In this example, runs with PET-MAD-S 1.6 in UPET are made at different settings of biaxial strain in the (010) plane until the density of W3MoSi8 (Cmmm) lies within 0.030 g/cm³ of 8.865 g/cm³. Only the settings 0, +1.2, +2.4 and +3.6 % can be computed.

We begin at 0 %, which yields 9.065 g/cm³. So far the value is too high. It is known that stretching a crystal usually lowers its density. The search therefore moves to +2.4 %, with the result 8.705 g/cm³. The last two results, joined by a straight line, meet the target at about +1.3 %. At +1.2 %, the available setting closest to this, the result is 8.884 g/cm³. The target is reached within the tolerance after three runs, and the search ends here.